### ZrTiSn2O6 (Amm2): setting the in-plane stress by biaxial strain in the (001) plane

The task for ZrTiSn2O6 (Amm2) is to find the biaxial strain in the (001) plane that brings its in-plane stress to -4.06 GPa, within 0.40 GPa, using r2SCAN calculations in VASP 6.6.1. Of all possible settings, only -1.5, -0.75, +0.75 and +1.5 % can be used in a run.

First run at -0.75 %: -2.05 GPa. Because more stretching needs more tensile stress, a value that is too high means stepping toward -1.5 %. Result: -4.14 GPa. Close enough to -4.06 GPa. Done after two runs. Exactly -4.06 GPa would correspond to about -1.471 %, interpolated between runs.